Selection among crystals that contain calcium by maximum zone-centre phonon frequency without LO shift

This section searches 13 crystals that contain calcium for a maximum zone-centre phonon frequency without LO shift of 304 cm⁻¹ within 30 cm⁻¹, calculating one candidate at a time with PBEsol in the unnamed plane-wave code.

From earlier calculations, the mean nearest-neighbour distance of the candidates is as follows.

| candidate | structure | mean nearest-neighbour distance (Å) |
|---|---|---|
| SrCaPI | Pmm2 | 2.860 |
| CaV2O6 | C2/m | 1.773 |
| SrCaZr2O6 | P4/mmm | 2.222 |
| Ba2SrCaAg4Bi4 | C2/m | 3.025 |
| CaF2 | Pnma | 2.299 |
| Ca3SiS | P3m1 | 2.866 |
| CaF2 | rutile | 2.242 |
| SrCaCd4As4 | C2/m | 2.765 |
| CaI2 | Pnnm | 3.088 |
| SrCaTi2O6 | I-42m | 2.057 |
| Sr2CaF6 | Immm | 2.399 |
| Ca2ZrHfO6 | P4/mmm | 2.208 |
| Ca2NCl | R-3m | 2.543 |

For crystals that contain calcium, previous calculations indicate that the maximum zone-centre phonon frequency without LO shift is mostly lower where the mean nearest-neighbour distance is larger. The candidates are selected on this basis.

The first candidate is Ba2SrCaAg4Bi4, whose maximum zone-centre phonon frequency without LO shift comes out as 157 cm⁻¹. Since the value is too low, the search moves to a smaller mean nearest-neighbour distance and takes SrCaPI (2.860 Å), which yields 295 cm⁻¹. Since this crystal matches the target of 304 cm⁻¹, the search concludes with it.